Search among crystals of three elements for a wanted elastic constant C11

The task was to find which of 9 crystals of three elements had an elastic constant C11 of 180.4 GPa, within 10.0 GPa. The elastic constant C11 was calculated with MACE-MPA-0 in MACE 0.3.16 for one candidate at a time. The mean nearest-neighbour distance of each candidate was already known from earlier calculations and is listed below.

| candidate | structure | mean nearest-neighbour distance (Å) |
|---|---|---|
| CoMoSi | P-62m | 2.376 |
| CuAg2Bi | P3m1 | 2.782 |
| Ti3InN4 | Pm-3m | 2.193 |
| SrCaO2 | P-6m2 | 2.501 |
| V2InN | P6_3/mmc | 2.224 |
| ZnPtO2 | R-3m | 1.996 |
| Mg2NiAu | P4/mmm | 2.763 |
| CoNiTe4 | P-3m1 | 2.578 |
| CsHgCl3 | cubic perovskite | 2.927 |

Among crystals of three elements, earlier results indicated that the elastic constant C11 was mostly lower where the mean nearest-neighbour distance was larger. The search was guided by this.

Mg2NiAu was taken first, and its elastic constant C11 came out at 135.7 GPa.

Because the last result was too low, SrCaO2, with a smaller mean nearest-neighbour distance of 2.501 Å, was calculated next and gave 175.3 GPa.

With this result close enough to 180.4 GPa, the search among the crystals was complete.